A crystal with a set band gap among crystals that contain sulfur

Search among 11 crystals that contain sulfur for a band gap of 0.345 eV within 0.060 eV, calculating one candidate at a time with WC in FLEUR MaX-R8.1. Structures were relaxed beforehand with HSE06. Mean atomic mass is known for all candidates and listed here:

| candidate | structure | mean atomic mass (u) |
|---|---|---|
| GeS2 | I-42d | 45.58 |
| Sc2CuAgS4 | P222_1 | 48.70 |
| SnS2 | Fd-3m | 60.94 |
| AlAgS2 | I-42d | 49.74 |
| Sn4Se7S | R3m | 88.31 |
| CdCu2SiSe2S2 | Fmm2 | 61.21 |
| CuInS2 | I-42d | 60.62 |
| AgGaS2 | P3m1 | 60.43 |
| MgCdS2 | P-4m2 | 50.21 |
| ScAgS2 | I-42d | 54.24 |
| SnS | Pnma | 75.38 |

For crystals that contain sulfur, earlier results link a higher mean atomic mass mostly to a smaller band gap, which guides the next choice.

The first candidate, AlAgS2, gives 1.806 eV. To bring the result down, SnS was tried, having a higher mean atomic mass of 75.38 u. It gives 0.884 eV. The result is too high, so Sn4Se7S follows, its mean atomic mass higher at 88.31 u. Result 0.351 eV. That meets the target. The search ends with this crystal after three runs.